### Screening of films that contain zirconium for a target surface energy

Among 12 films that contain zirconium, a crystal with a surface energy of 1.43 J/m² (tolerance 0.04 J/m²) was sought. Each candidate was calculated in turn with r2SCAN+D3(BJ) in the unnamed plane-wave code. The mean nearest-neighbour distance of each candidate was already known from earlier calculations and is listed below.

| candidate | crystal structure | film | mean nearest-neighbour distance (Å) |
|---|---|---|---|
| Zr3Si(110) | P4_2/n | 7.7 Å | 2.754 |
| ZrHfO4(100) | Pmmn | 3.6 Å | 1.984 |
| LiZrTa(10-10) | P6_3/mmc | 16.5 Å | 2.636 |
| ZrTiSi2(010) | Pmn2_1 | 20.1 Å | 2.507 |
| Zr3O2(10-11) | R-3c | 6.9 Å | 2.161 |
| Zr4AgAu(110) | P4/mmm | 4.6 Å | 2.837 |
| ZrTiO4(100) | I-4m2 | 9.7 Å | 1.928 |
| ZrAl3(100) | I4/mmm | 8.0 Å | 2.812 |
| ZrO2(101) | P4_2/nmc | 5.9 Å | 2.088 |
| ScZrTaO6(100) | P4_2nm | 7.2 Å | 1.956 |
| ZrSO(100) | P4/nmm | 3.6 Å | 2.262 |
| Zr2SiGe(100) | Pmn2_1 | 7.6 Å | 2.584 |

Earlier results for films that contain zirconium showed that those with a larger mean nearest-neighbour distance mostly had a higher surface energy. This trend was used to choose the next candidate. A first calculation for Zr4AgAu(110) returned 1.99 J/m². With the result too high, the search moved to a smaller mean nearest-neighbour distance: ZrTiSi2(010) (2.507 Å), which gave 2.94 J/m². Against expectation from the mean nearest-neighbour distance, the result for ZrTiSi2(010) moved away from the target. The search was continued. Since the value exceeded the target, ZrTiO4(100) was chosen for its smaller mean nearest-neighbour distance of 1.928 Å. The result was 1.05 J/m². A straight line through the last two results put the target at a mean nearest-neighbour distance of about 2.044 Å. Of the remaining candidates, ZrO2(101) came nearest (2.088 Å) and gave 1.41 J/m². ZrO2(101) gave 1.41 J/m² and met the target. The search was closed after four runs.